Dependence of the volume per atom of W3Mo2 (C2/m) on biaxial strain in the (010) plane

The question is which biaxial strain in the (010) plane gives W3Mo2 (C2/m) a volume per atom of 15.66 Å³, allowing 0.04 Å³. It is settled by EAM calculations in LAMMPS. Calculations are available only at the following settings: -2, -1, 0, +1 and +2 %.

A first calculation at 0 % returns 15.87 Å³. At this point the value is too high. From physics, stretching a crystal usually gives it more volume, so -2 % comes next, with a result of 15.49 Å³. Drawing a straight line through the two latest results puts the target near -1.1 %. At -1 %, the nearest setting, the result is 15.68 Å³. With that, the result lies within the tolerance, and the search stops after three runs.